# Finding the biaxial strain in the (001) plane that gives GaIn2Se3 (C2/m) a chosen band gap

My aim was to find the biaxial strain in the (001) plane for which the band gap of GaIn2Se3 (C2/m) comes to 0.92 eV with an accuracy of 0.01 eV. I did this with PBE+D3(BJ) in Quantum ESPRESSO 7.5. The settings available to me were -4.5, -3, -1.5 and 0 %, and no others.

I began with a run at 0 %, which gave 0.79 eV. The starting setting was already at the limit of the range, and the value was too low, so only one direction was left to search. The run with −1.5 % gave 0.92 eV. Because this result is within the tolerance of the target, I did not need any further runs.